The aim was an elastic constant C11 of 217 GPa for Al2Cu (I4/mcm), within 2 GPa, by adjusting the pressure. All runs were PBEsol calculations in VASP 6.6.1. I should mention that I'm limited to 0, 1.5, 3 and 6 GPa, and runs at any other setting aren't possible.

The first run, at 0 GPa, gave 182 GPa. The first run used a setting at one end of the range, and its result was too low. That leaves only the settings on one side, so I tried 3 GPa next, which gave 199 GPa. A straight line through the last two runs reaches the target at about 6.2 GPa. The nearest available setting is 6 GPa, which gave 216 GPa. That falls within the tolerance, so no further runs were needed.